The question is: what shear strain between [001] and [010] brings the mean nearest-neighbour distance of HfWO4 (Pc) to 2.0449 Å, to within 0.0008 Å? The calculations use r2SCAN in VASP. Runs can be done at 0, +2.25, +4.5 and +6.75 %, and at no other setting.

Run 1 is at 0 % and gives 2.0473 Å. The result of the first run, made at the edge of the range of settings, was above the target. This leaves settings on one side only. Of these, +4.5 % is run next, with the result 2.0386 Å. A straight line through the last two runs reaches the target at about +1.2 %. The nearest available setting is +2.25 %, and it gives 2.0453 Å. The value is close enough to the target of 2.0449 Å, so no further run is needed.